The aim is to set the share of Br replaced by Cl so that As2SeSBr2 (P2_1/m) reaches a formation energy of −0.437 eV/atom, to within 0.002 eV/atom. Calculations with PBE+D3(BJ) in the unnamed plane-wave code are used for this. Only a fixed set of settings is allowed: 0, 25, 50, 75 and 100 %.

We start at 25 %. The result is −0.415 eV/atom. That is too high. A second point is needed to see the trend. At 50 % the value is −0.425 eV/atom.

Fit a straight line to the last two points. It meets the target at about 80 %. So the next run is at 75 %, the nearest setting, and gives −0.437 eV/atom. That is close enough to −0.437 eV/atom. The search stops after three runs.